## Selecting a crystal with a set band gap from crystals of space group Pm

Which of 10 crystals of space group Pm has a band gap of 0.60 eV, within 0.04 eV? Candidates are calculated one at a time with revPBE in FLEUR MaX-R8.1. Crystal structures come from a prior relaxation with PBEsol. The following table gives the mean atomic mass of every candidate, known in advance.

```
candidate      mean atomic mass (u)
Ti2CoNiPd2Si2                  60.3
Ni3Ag3Bi2                     114.7
Ga4TeSeS2                      68.7
Sc4GaInN6                      37.4
NiPd2IrSi4                     72.0
In2Ni3Ag3                      91.2
Sc4AlInN6                      33.8
In4TeSeS2                      91.2
NiPd2PtSi4                     72.4
YSc4InN6                       39.0
```

Within crystals of space group Pm, candidates with a higher mean atomic mass have mostly shown a smaller band gap in earlier results, which directs the selection.

1. First, Ti2CoNiPd2Si2 is calculated. Its band gap is 0.00 eV.
2. Next, with a lower mean atomic mass: Sc4AlInN6 (33.8 u), giving 0.93 eV.
3. Linear estimate: mean atomic mass of about 43.2 u. Nearest remaining candidate: YSc4InN6 (39.0 u), giving 0.57 eV.

The search stops here, since this crystal matches 0.60 eV.